Searching among crystals of space group Imm2 for a target minimum optical phonon frequency

We search among 14 crystals of space group Imm2 for a crystal with a minimum optical phonon frequency of 300.0 cm⁻¹, within 7.0 cm⁻¹. We calculate the minimum optical phonon frequency for one candidate at a time with PET-OMat-S in UPET 0.3.1. For each candidate, the bulk modulus is known from earlier calculations, as the following table shows.

| candidate | bulk modulus (GPa) |
|---|---|
| GaIn4Bi2P3 | 44.35 |
| NbWMo2 | 243.47 |
| GeSn3C2 | 81.44 |
| Zr2Ti2VN5 | 241.11 |
| GaFe2N3 | 180.21 |
| TiTaVB3 | 220.06 |
| Cd4HgTe5 | 33.73 |
| TiTa2MoO8 | 196.69 |
| SiGe8C | 69.75 |
| NbVN2 | 320.22 |
| Ta2V2Si7Ge | 166.41 |
| Hf3MoN4 | 266.12 |
| MgCdHg3Te5 | 32.91 |
| Ca2MgCdPd | 40.32 |

For crystals of space group Imm2, a higher bulk modulus mostly goes with a higher minimum optical phonon frequency in earlier results. We use this trend to choose the next candidate.

The first candidate is Cd4HgTe5, whose minimum optical phonon frequency comes out at 22.4 cm⁻¹. The value falls short of the target. We therefore choose Hf3MoN4, whose bulk modulus is higher at 266.12 GPa, and obtain 114.5 cm⁻¹. To bring the value up, we move to NbVN2, which has a higher bulk modulus (320.22 GPa). Its result is 301.4 cm⁻¹. This makes it the crystal sought, and the search stops here.